Question: at which pressure does the minimum optical phonon frequency of NaScO2 (I4_1/amd) reach 152 cm⁻¹, within 2 cm⁻¹? The answer is obtained from PBEsol calculations in VASP 6.6.1. Calculations are available only at 0, 1.5, 3, 4.5 and 6 GPa.

An initial calculation at 0 GPa gives 119 cm⁻¹.

The value from the first run, taken at the outermost setting, was too low. This left one side of the range open, and 3 GPa was tried next, with the result 135 cm⁻¹.

By a linear estimate from the two latest runs, the target lies at about 6.2 GPa. The run is made at 6 GPa, the nearest possible setting, and gives 152 cm⁻¹.

The deviation from the target 152 cm⁻¹ is within the tolerance, so the search stops here.

The following table lists all runs, ordered by time of execution.

```
pressure (GPa)  min. optical phonon at Γ (cm⁻¹)
0                                           119
3                                           135
6                                           152
```